The question here is which of 14 germanium-doped crystals has a change in volume per atom of -2.8 %, within 0.2 %. The change in volume per atom is calculated one candidate at a time with r2SCAN+SOC in the unnamed plane-wave code.

From previous calculations, the distance to the site's neighbours is known for all of the candidates. These values are collected in the table.

| candidate | crystal structure | defect | mean distance to neighbours (Å) |
|---|---|---|---|
| BeAg2SiS4 | I-4 | Ge-doped, cell of 40 atoms | 2.2294 |
| YC2 | I4/mmm | Ge-doped, cell of 24 atoms | 1.8048 |
| CuAg2PSe4 | I-4 | Ge-doped, cell of 40 atoms | 2.3817 |
| ScInPdPt | F-43m | Ge-doped, cell of 32 atoms | 2.7380 |
| SnTe | rock salt | Ge-doped, cell of 32 atoms | 2.9159 |
| TiC | rock salt | Ge-doped, cell of 54 atoms | 2.3555 |
| AlPd | P2_13 | Ge-doped, cell of 32 atoms | 2.6078 |
| Zn2Si2As3P | C2 | Ge-doped, cell of 32 atoms | 2.3961 |
| Nb3Si | Pm-3n | Ge-doped, cell of 32 atoms | 2.8802 |
| Sc2AlSi2 | P4/mbm | Ge-doped, cell of 30 atoms | 2.6590 |
| La3Au3Bi4 | I-43d | Ge-doped, cell of 40 atoms | 2.6596 |
| Ti3WSi8 | Amm2 | Ge-doped, cell of 36 atoms | 2.5379 |
| SiO2 | P3_221 | Ge-doped, cell of 27 atoms | 2.3852 |
| TiAlCu2 | Heusler | Ge-doped, cell of 32 atoms | 2.6224 |

Among germanium-doped crystals, the change in volume per atom has mostly been found to decrease as the distance to the site's neighbours becomes larger in earlier results, so this helped decide which candidate to try next. Ge-doped TiAlCu2 is calculated first, with a result of 0.0 %. The value is too high. The next choice is therefore Ge-doped SnTe, which has a larger distance to the site's neighbours of 2.9159 Å, and its result is -2.7 %. This matches the target of -2.8 % within the tolerance, so the search among the crystals ends here.